## InAu7O4 (C2/m): finding the biaxial strain in the (100) plane that gives the wanted band gap

The task: find the biaxial strain in the (100) plane at which InAu7O4 (C2/m) has a band gap of 0.345 eV, within 0.009 eV. We use LDA in FLEUR for each run. We did not relax the structures with the same method. That step was done with PBE. Only a fixed set of settings can be run: 0, +1, +2 and +3 %.

Our first setting is +2 %. It gives 0.419 eV. The result is too high. To see which way to go, we need a second run. At +1 % we get 0.351 eV. Good, that is within the tolerance. No more runs are needed.